I now ask what share of Si replaced by Ge brings the density of Si3C2 (Cm) to 4.9 g/cm³, allowing a tolerance of 0.1 g/cm³. To find out, I carried out a series of PET-OMAD-S calculations in UPET 0.3.1. Calculations are available only at the following settings: 0, 16.7, 66.7, 83.3 and 100 %.

The first run, at 0 %, gives 3.1 g/cm³. I began at one end of the range of settings, and the result there was too low. All remaining candidates lie on the opposite side, so the second run uses 16.7 %. It gives 3.5 g/cm³.

Since the last change brought the value closer but not close enough, I went further, to 66.7 %, where the result is 4.9 g/cm³. The result falls within the tolerance, and three runs were enough to reach it.